We ask at which strain along [0001] under uniaxial stress the uniaxial stress of CdSnPb2Se4 (R3m) reaches 0.378 GPa, within 0.080 GPa, and answer with HSE06 calculations in the unnamed plane-wave code. Runs are available at -1.6, -0.8, +0.8 and +1.6 % and at no other setting.

Our first run uses -0.8 % and returns -0.415 GPa. The value so far is too low. Since more stretching needs more tensile stress, the search moves to +1.6 %, which gives 0.692 GPa. The last two runs define a straight line that hits the target at about +0.92 %. We calculate at the nearest available setting, +0.8 %, which gives 0.394 GPa. This is within the tolerance, so the search ends.